### Searching crystals of space group Fm-3m that contain oxygen for a wanted band gap

Which of 10 crystals of space group Fm-3m that contain oxygen has a band gap of 2.7 eV, within 0.1 eV? To find out, we run AM05 calculations in Quantum ESPRESSO, one candidate per run.

From earlier calculations we already know the volume per atom of each candidate:

| candidate | volume per atom (Å³) |
|---|---|
| Ba2CdWO6 | 14.53 |
| Ba2TiSnO6 | 13.37 |
| Sr2VReO6 | 11.69 |
| Ba2ZrTiO6 | 13.59 |
| BaSrTi2O6 | 12.28 |
| Ba2TiPbO6 | 14.10 |
| Ba2HfTiO6 | 13.45 |
| KLaHf2O6 | 13.75 |
| Ba2ZrSnO6 | 14.33 |
| KLaTi2O6 | 11.77 |

Because earlier results for crystals of space group Fm-3m that contain oxygen show a larger volume per atom mostly paired with a larger band gap, the volume per atom guides which candidate to try.

First up is KLaTi2O6, at 1.8 eV. Below the target. Next is BaSrTi2O6, whose volume per atom is larger at 12.28 Å³, giving 1.8 eV. This undershoots. The search turns to Ba2HfTiO6, whose volume per atom is larger at 13.45 Å³. The result is 2.5 eV. From a straight line through the last two results, we'd want a volume per atom around 13.78 Å³. That points to KLaHf2O6 (13.75 Å³), with a result of 2.7 eV. So this is the crystal we were looking for.